The search covers 12 crystals of space group R-3m. Target: a density of 4.033 g/cm³, tolerance 0.300 g/cm³. Each candidate is calculated separately with PBE in the unnamed code. The mean atomic mass of each candidate is already known and is listed below.

```
candidate  mean atomic mass (u)
Sc2F3                     29.38
SiCl                      31.77
LiH                        3.97
Mg3Zn2O                   36.61
LiCrO2                    22.73
BiO5                      48.16
Hg2Se                    160.05
Ga2B3                     34.38
In3Mo3Te                 108.56
PtW5Te                   177.41
Zr3H2                     55.14
YSi6                      36.77
```

Among crystals of space group R-3m, mean atomic mass and density mostly rise together in earlier results: a higher mean atomic mass goes with a higher density. The search uses this. Starting with In3Mo3Te, the calculated density is 8.364 g/cm³. The last value is too high. Moving to a lower mean atomic mass, the next candidate is Zr3H2, with 55.14 u. It gives 6.334 g/cm³. Since the value exceeds the target, Sc2F3 is chosen next for its lower mean atomic mass of 29.38 u. Result: 3.208 g/cm³. A straight line through the last two results places the target at a mean atomic mass of about 36.18 u. Of the remaining candidates, Mg3Zn2O is nearest, at 36.61 u, and gives 3.827 g/cm³. This crystal meets the target of 4.033 g/cm³ within tolerance. The search ends after four runs.